To find which of 12 crystals that contain lead reaches an effective electron mass of 0.94 mₑ (within 0.02 mₑ), I ran LDA in FLEUR on one candidate after another. All geometries had been relaxed with r2SCAN before I ran these calculations. Earlier calculations give the band gap of each candidate, listed in the table below.

| candidate | band gap (eV) |
|---|---|
| PbCl2 (Pnma) | 3.63 |
| PbSb2O6 (P-31m) | 2.03 |
| Pb2SbBr (P3m1) | 0.38 |
| CsPbI3 (cubic perovskite) | 1.31 |
| CsPbBr3 (cubic perovskite) | 1.52 |
| PbCl2 (rutile) | 2.83 |
| ZrHfPb2O6 (Fm-3m) | 2.31 |
| CsPbIBr2 (P4/mmm) | 1.34 |
| Pb3TeSeS (P3m1) | 0.43 |
| KPbCl3 (cubic perovskite) | 1.87 |
| PbZrO3 (cubic perovskite) | 2.26 |
| HfPbO3 (cubic perovskite) | 2.36 |

I chose the next candidate using a trend from earlier results: for crystals that contain lead, a larger band gap mostly means a larger effective electron mass.

I began with PbZrO3. Its effective electron mass comes out at 0.27 mₑ. To bring the value up, PbCl2 (Pnma) is chosen for its larger band gap (3.63 eV). Result: 0.93 mₑ. This crystal is the one I was searching for.